# Target minimum direct gap for Ga2SeS (single layer): a scan over biaxial strain in its plane

We seek the biaxial strain in its plane for which the minimum direct gap of Ga2SeS (single layer) equals 1.55 eV within 0.03 eV. The calculations are done with PBE using GPAW. Calculations could be carried out at 0, +1, +2 and +3 % and at no other settings.

Run one is at +1 %, with a result of 1.92 eV.
The result is above the target. With only one point, the direction is unknown. A run at 0 % gives 2.13 eV.
A linear estimate from the last two points puts the target near +2.8 %. We run at +3 %, the closest setting available. The result is 1.54 eV.
With 1.54 eV at +3 %, the target is met. Three runs were needed in all.